Selection of a crystal by band gap from crystals of space group Cm

Which of 12 crystals of space group Cm comes to a band gap of 0.843 eV, within 0.100 eV, was determined through successive r2SCAN+D3(BJ)-ATM calculations in the unnamed code, one candidate per run.

The candidates and their formation energy, as known from earlier calculations, are set out below.

```
candidate     formation energy (eV/atom)
Sc2AlGaN4                          −1.47
GaIn3Se4                           −0.65
Al7AsP6                            −0.71
Sc2AlInN4                          −1.38
In2SiGeO7                          −2.20
Ga7AsP6                            −0.51
Sc2SiGeO7                          −3.13
In7AsP6                            −0.37
ZrHfTi2O8                          −3.52
AlGa3As2P2                         −0.53
CaMg2ZnCd2S6                       −1.37
B6PN5                              −0.84
```

Earlier results for crystals of space group Cm show that those with a higher formation energy mostly have a smaller band gap, and this trend guided the choice.

The search begins with Ga7AsP6, which gives 1.765 eV.

Since the value exceeds the target, the next candidate is In7AsP6, whose formation energy is higher at −0.37 eV/atom. Its result is 0.923 eV.

This crystal is therefore the one that was sought, and the search ended there.